We want to find the pressure at which ZnCo3NiCu3 (P-6m2) has a density of 9.39 g/cm³, give or take 0.02 g/cm³. To get there, we run PBEsol in GPAW 26.7.0. We can only run it at 0, 2, 4, 6 and 8 GPa, so those are the settings to pick from.

The first run, at 0 GPa, gives 9.20 g/cm³. We know that pressure raises the density. With the current value too low, the sensible next step is 2 GPa, and that gives 9.29 g/cm³. If you draw a straight line through the last two points, it reaches the target near 4.2 GPa. So we go to 4 GPa, the closest available, and get 9.38 g/cm³. That lands inside the tolerance around the target of 9.39 g/cm³, so we stop.